The question is simple to state: what biaxial strain in the (0001) plane gives GaN (wurtzite) a density of 5.692 g/cm³, to within 0.010 g/cm³? Calculations with PET-OMat-S in UPET provide the answer. For this question, I am limited to 0, +0.8, +1.6 and +2.4 %.

My first run is at 0 %. The result is 5.914 g/cm³.

My result is too high at this point. Since stretching a crystal usually lowers its density, the next setting should be +0.8 %. It gives 5.838 g/cm³.

If I draw a straight line through the last two results, it meets the target near +2.34 %. I run the closest available setting, +2.4 %, and obtain 5.693 g/cm³.

With this I have reached 5.692 g/cm³ within the tolerance, after three runs in all.